Screening crystals of space group R3m for a target elastic constant C44

This memo reports a search among 10 crystals of space group R3m for one with an elastic constant C44 of 9.2 GPa, to within 0.6 GPa. Candidates are calculated one after another with optB88-vdW using CP2K 2026.2.

The table below lists the formation energy of each candidate, taken from earlier calculations.

| candidate | formation energy (eV/atom) |
|---|---|
| BiSbTe2Se | -0.239 |
| SnBiSbTe4 | -0.226 |
| InSe | -0.527 |
| Al2SbAs | -0.422 |
| ReSeS | -0.266 |
| LiAgCl2 | -1.332 |
| BiSbTeSe2 | -0.244 |
| ReTeS | -0.069 |
| GaInSe2 | -0.534 |
| InBSb2 | 0.442 |

Earlier results for crystals of space group R3m show that those with a higher formation energy mostly have a higher elastic constant C44. This guides the choice of candidates.

Run 1: BiSbTeSe2, with 24.5 GPa.

The value is above target. A lower formation energy should help, so LiAgCl2 (formation energy -1.332 eV/atom) was run next and gives 3.8 GPa.

Since the result falls short, GaInSe2 is chosen for its higher formation energy of -0.534 eV/atom. Result: 9.5 GPa.

Result within tolerance: GaInSe2, with 9.5 GPa. Runs made: three runs.